# The phonon-limited resistivity at 300 K across crystals of space group Immm and the search for a target value

We have 9 crystals of space group Immm. We want one with a phonon-limited resistivity at 300 K of 14.40 μΩ cm, give or take 0.30 μΩ cm. Each candidate is calculated in turn with PBEsol in the unnamed plane-wave code. Earlier calculations give the Drude plasma energy of each candidate. The table lists these values.

\begin{tabular}{lr}
\hline
candidate & Drude plasma energy (eV) \\
\hline
Zr3CN2 & 6.86 \\
NiRh2 & 6.04 \\
Hf3CN2 & 7.23 \\
PtRh2 & 8.91 \\
TiMo3 & 6.42 \\
HfTi2C3 & 3.43 \\
Ti2TaC3 & 5.57 \\
CoW2B2 & 4.37 \\
PdRh2 & 6.88 \\
\hline
\end{tabular}

Among crystals of space group Immm, a higher Drude plasma energy mostly goes with a lower phonon-limited resistivity at 300 K. Earlier results show this. It guides which candidate to try next.

The first candidate is PtRh2. Its phonon-limited resistivity at 300 K comes out as 5.84 μΩ cm. We are below the target. We pick a crystal with a lower Drude plasma energy. That is Ti2TaC3, with 5.57 eV, and it gives 14.23 μΩ cm. This is the crystal we were looking for. Its result matches the target, 14.40 μΩ cm.